**Selecting from crystals of three elements by band gap**

One at a time, 9 crystals of three elements are calculated with HSE06+D3(BJ)-ATM in the unnamed plane-wave code until one has a band gap of 0.68 eV, within 0.10 eV. Before these calculations, all structures had been relaxed with PBE.

The candidates and their known mean atomic mass are as follows:

```
candidate          mean atomic mass (u)
VAgO3 (C2/c)                      41.36
Ta4As3P (C2)                     122.44
SnSiO4 (P-42_1m)                  35.13
Hf3SnO8 (I-42m)                   65.18
In2WO6 (P4_2/mnm)                 56.61
MgZnO2 (P3m1)                     30.42
AlGa6N7 (C2/m)                    38.81
Sc3InN4 (P-6m2)                   38.21
Zr3TiSe8 (Amm2)                   79.44
```

The choice is guided by earlier results for crystals of three elements: where the mean atomic mass is higher, values of band gap are mostly lower.

The first candidate is SnSiO4, with a band gap of 3.59 eV.

This is more than the target, which points toward a higher mean atomic mass. Zr3TiSe8, with 79.44 u, gives 1.29 eV.

The value is too high, so Ta4As3P is tried next for its higher mean atomic mass of 122.44 u. It gives 0.00 eV.

For a target of 0.68 eV, the search rule and the results so far narrow the mean atomic mass to between 79.44 u and 122.44 u. No untried candidate lies in this interval, so the search stops here. The closest result remains 1.29 eV, for Zr3TiSe8.